A crystal with an elastic constant C11 of 39 GPa, to within 8 GPa, is to be found among 12 crystals with the zinc-blende structure. Each candidate is calculated in turn with PET-OMat-S in UPET. The following table lists the candidates together with their mean nearest-neighbour distance, taken from earlier calculations.

| candidate | mean nearest-neighbour distance (Å) |
|---|---|
| HgTe | 2.89 |
| NiN | 1.87 |
| SnPb | 2.97 |
| TaC | 2.09 |
| InAs | 2.68 |
| HgSe | 2.72 |
| ZrC | 2.21 |
| NiSe | 2.30 |
| HgS | 2.60 |
| CdSe | 2.69 |
| BAs | 2.09 |
| CuF | 2.10 |

Among crystals with the zinc-blende structure, a larger mean nearest-neighbour distance has mostly been found together with a lower elastic constant C11 in earlier results, and the selection was guided accordingly.

First, CuF is calculated, giving an elastic constant C11 of 64 GPa. Since the value is too high, a candidate with a larger mean nearest-neighbour distance is chosen. NiSe (2.30 Å) gives 90 GPa. Against expectation, NiSe gives a value further from the target. The mean nearest-neighbour distance thus does not account for everything, and further candidates are calculated. Since the value is too high, a candidate with a larger mean nearest-neighbour distance is chosen. HgS (2.60 Å) gives 60 GPa. A straight line through the last two results puts the target at a mean nearest-neighbour distance of about 2.81 Å. Of the remaining candidates, HgTe comes closest (2.89 Å), and it gives 50 GPa. A crystal with a larger mean nearest-neighbour distance is required, as the last value is too high. SnPb, whose mean nearest-neighbour distance is 2.97 Å, yields 38 GPa. The target of 39 GPa is matched within the tolerance by this crystal, and the search was closed after five runs.